Search among 13 point defects in crystals that contain antimony for a change in volume per atom of 0.696 %, within 0.100 %. Method: PBEsol in GPAW, one candidate per run. The table below lists the distance to the site's neighbours of every candidate, taken from earlier calculations.

| candidate | crystal structure | defect | mean distance to neighbours (Å) |
|---|---|---|---|
| Al2Ga2SbAs3 | P-4m2 | Se-doped, cell of 32 atoms | 2.57 |
| Ga3Sb2As | Pm | Ge-doped, cell of 24 atoms | 2.66 |
| Ga2In2SbAs3 | R3m | Hg-doped, cell of 32 atoms | 2.61 |
| TaNbSb2 | Imm2 | 20% W | 2.75 |
| Ga5Sb2As3 | R3m | Te-doped, cell of 30 atoms | 2.74 |
| Ti4AlSbC2 | P-6m2 | Sn-doped, cell of 32 atoms | 3.01 |
| Ga2SbAs | P-4m2 | Te-doped, cell of 32 atoms | 2.75 |
| AlIn2SbAs2 | P3m1 | Hg-doped, cell of 24 atoms | 2.72 |
| In4Ag3Sb | Pm | 16.7% Pb | 3.13 |
| In3Sb2As | P3m1 | Mg-doped, cell of 24 atoms | 2.71 |
| AlGa4InSb6 | P3m1 | Ge-doped, cell of 36 atoms | 2.70 |
| AlGaInSb3 | Imm2 | 16.7% Ge | 2.55 |
| InSb | zinc blende | Al-doped, cell of 32 atoms | 2.69 |

The choice relies on earlier results for point defects in crystals that contain antimony: where the distance to the site's neighbours is larger, the change in volume per atom is mostly larger.

Ge-doped AlGa4InSb6 is calculated first: 0.572 %. The value is too low. Mg-doped In3Sb2As, with a larger distance to the site's neighbours of 2.71 Å, comes next and gives -0.742 %. Against the rule of thumb, Mg-doped In3Sb2As lies further from the target. So distance to the site's neighbours does not decide alone. The search goes on. The next candidate is TaNbSb2 with 20% W, selected for its larger distance to the site's neighbours of 2.75 Å, since the previous value was too low. Its result is -0.792 %. For TaNbSb2 with 20% W the result moved the wrong way. This shows that distance to the site's neighbours alone does not determine the outcome. The search continues. To bring the value up, the search turns to Sn-doped Ti4AlSbC2, which has a larger distance to the site's neighbours of 3.01 Å. Its result is 0.661 %. This crystal matches the target of 0.696 %. The search ends after four runs.